Worked exercise: using r2SCAN in the unnamed plane-wave code, determine the share of S replaced by Se for which the band gap of ZrS2 (P2_1/c) equals 1.02 eV to within 0.02 eV. The settings at which a run can be made are 0, 37.5, 62.5, 75 and 100 %, and none besides.

The opening run is made at 62.5 %, and it returns 0.76 eV.

Since the result is too low and its trend is not yet known, a second calculation is carried out at 0 %, giving 1.01 eV.

The value is now close enough to 1.02 eV, and no further runs are needed.